Among 13 crystals of space group P3m1 that contain nitrogen, we look for one with an elastic constant C33 of 231.81 GPa, to within 10.00 GPa. Each candidate is calculated in turn with SevenNet-0, using SevenNet. Earlier calculations give the volume per atom of each candidate, as listed below.

<table>
<tr><th>candidate</th><th>volume per atom (Å³)</th></tr>
<tr><td>TaNbN2</td><td>13.333</td></tr>
<tr><td>TaMo3CN3</td><td>12.436</td></tr>
<tr><td>HfCdN2</td><td>13.811</td></tr>
<tr><td>Zr4Hf2CN5</td><td>12.241</td></tr>
<tr><td>ZrTiMoN3</td><td>10.607</td></tr>
<tr><td>Ta2NbCN2</td><td>11.294</td></tr>
<tr><td>AlBSbN</td><td>14.021</td></tr>
<tr><td>YAl4GaN6</td><td>12.007</td></tr>
<tr><td>Al2Ga3InN6</td><td>12.019</td></tr>
<tr><td>ZrHfTaN3</td><td>11.579</td></tr>
<tr><td>AlGa3In2N6</td><td>12.935</td></tr>
<tr><td>In3TlN4</td><td>16.607</td></tr>
<tr><td>Al2GaN3</td><td>10.999</td></tr>
</table>

In earlier results for crystals of space group P3m1 that contain nitrogen, the volume per atom and the elastic constant C33 mostly move in opposite directions: a larger volume per atom tends to come with a lower elastic constant C33. This informs which candidate we take.

The search begins with In3TlN4, whose elastic constant C33 turns out to be 172.76 GPa.

That is too low, so we turn to a crystal with a smaller volume per atom: HfCdN2, whose volume per atom is 13.811 Å³. It gives 238.80 GPa.

This crystal satisfies the requirement, and we can stop after two runs.